The aim here is to find the biaxial strain in the (110) plane at which SrCu2O2 (I4_1/amd) has a band gap of 1.72 eV, to within 0.01 eV, using PBEsol in VASP. We can run calculations at 0, +0.5, +1 and +1.5 %, and at no other settings.

We start at 0 %, which gives 1.76 eV.

With the first run already at an end of the range and its value too high, there was just one direction left to go. Moving that way to +0.5 % gave 1.72 eV. That is within the tolerance, so the search stops here.